At which biaxial strain in the (010) plane does the density of Ni2SiGe (Pmn2_1) reach 7.19 g/cm³, within 0.01 g/cm³? This section answers the question with vdW-DF-C09 calculations in SIESTA. Calculations are available only at -2, -1, 0, +1 and +2 %.

Beginning at 0 %, the calculation returns 7.14 g/cm³. So far the value is too low. It is known that stretching a crystal usually lowers its density. The next run accordingly used −2 % and obtained 7.24 g/cm³.

From a linear estimate through the last two points, the target lies at about −1.0 %. The next run therefore uses −1 % and gives 7.19 g/cm³. This satisfies the tolerance around the target 7.19 g/cm³, and the search concludes after three runs.